Here is the question. Which of these 11 films that contain selenium has an electron affinity of 3.1 eV, within 0.1 eV? We calculate the electron affinity one candidate at a time, with r2SCAN in VASP. All structures had already been relaxed with LDA. The values here were calculated on those structures.

Earlier calculations already give the band gap for each candidate. The table shows them.

| candidate | crystal structure | film | band gap (eV) |
|---|---|---|---|
| PdPtSe2S2(010) | P2_1/c | 5.6 Å | 0.31 |
| PbSe(110) | rock salt | 10.7 Å | 0.21 |
| Mg2SeS(11-20) | R3m | 14.2 Å | 3.62 |
| Si5Se2O8(001) | – | 9 Å, Se at the surface | 2.79 |
| Pb5SeS4(110) | I4/mmm | 11.8 Å | 1.28 |
| K2Se(111) | antifluorite | 17.2 Å | 2.63 |
| Ge2Sb2Se5(010) | Cm | 11.2 Å | 0.61 |
| Sc2GeTe2Se2(100) | Imm2 | 8.3 Å | 0.49 |
| MgZnSe2(11-20) | R3m | 4.0 Å | 3.32 |
| GaTlSe2(100) | I4/mcm | 11.7 Å | 0.91 |
| Bi2Se3(100) | Pnma | 17.5 Å | 1.17 |

For films that contain selenium, a larger band gap mostly goes with a smaller electron affinity. That is what earlier results show. So it guides which candidate we pick.

1. We start with K2Se(111). The result is 0.8 eV.
2. We fell short. So we pick PbSe(110), which has a smaller band gap of 0.21 eV. The result is 4.3 eV.
3. A linear estimate from the last two points says the band gap should be about 1.04 eV. The closest remaining candidate is Bi2Se3(100), with 1.17 eV. Its result is 4.2 eV.
4. That is too high. So we want a crystal whose band gap is larger. We take Pb5SeS4(110), with a band gap of 1.28 eV. It gives 3.1 eV.

That result falls inside the tolerance. The search ends here with this crystal, after four runs.